**Finding the share of Sn replaced by Si at which K2SnO3 (Pnma) reaches a target mean nearest-neighbour distance**

At what share of Sn replaced by Si is the mean nearest-neighbour distance of K2SnO3 (Pnma) equal to 2.03 Å, within 0.01 Å? We answer with LDA runs in SIESTA. Only the settings 0, 25, 50, 75 and 100 % can be used for runs.

Run 1, at 50 %, gives 2.06 Å.
This is too high, and one run cannot show which way to go, so a second run is made at 25 %. It gives 2.13 Å.
The last step led away from the target. At 75 %, the other side, the result is 2.03 Å.
The result meets the target 2.03 Å within the tolerance, so no further run is needed.